At what pressure does the transverse speed of sound of MgS (rock salt) come to 5.211 km/s, within 0.040 km/s? Calculations with PET-OMAD-S in UPET will settle this. We should keep in mind that runs can only be made at the following settings: 0, 5, 10 and 15 GPa.

The first run, at 10 GPa, gives 4.929 km/s.

We are too low, but one run does not show which direction raises the value. A second run at 15 GPa gives 5.199 km/s.

This result is within the tolerance, so the search is finished.